This entry seeks the biaxial strain in the (001) plane at which NaZnSb (P4/nmm) has a mean nearest-neighbour distance of 2.9080 Å. A deviation of 0.0010 Å is accepted. The runs use PBEsol in VASP. Runs are available only at the following settings: -1.5, 0, +1.5 and +3 %.

At 0 % the result is 2.9034 Å.

The value so far is too low. It is known that stretching a crystal usually moves its atoms apart. The next setting is chosen on the side this points to. That setting is +1.5 %. It gives 2.9079 Å.

This lies within the tolerance, and the search ends.